At what pressure does the lattice parameter a of Na3Sb (P6_3/mmc) reach 5.19 Å within 0.03 Å? Runs with PBE+D3(BJ) in SIESTA 5.4.2 settle this. Calculations are available only at 0, 2, 4, 6 and 8 GPa, so the answer must be chosen from these settings.

Starting at 0 GPa gives 5.27 Å.

Because pressure usually shortens the lattice parameters, a value that is too high calls for a move to 2 GPa. That setting gives 5.14 Å. No available setting meets the target. The results for 0 GPa and 2 GPa, which are neighbouring settings, bracket 5.19 Å, but neither lies within the tolerance. The closer is 2 GPa, with 5.14 Å, and a straight line between the two results reaches 5.19 Å at about 1.2 GPa.